For Li2HCl (R-3m), the thickness of a film with (11-20) faces is sought at which the ionisation energy equals 6.14 eV, within 0.02 eV. Calculations with HSE06@PBE, carried out in GPAW, provide the answer. All structures used here were first relaxed with r2SCAN. Only the settings 5, 8.3, 11.6 and 15 Å are accessible to calculation.

Starting at 15 Å, one obtains 6.24 eV. The search began at a setting at the edge of the range, where the value proved too high. This leaves settings on a single side, of which 11.6 Å comes next. Its result is 6.15 eV. With 6.15 eV at 11.6 Å, the target is met after two runs.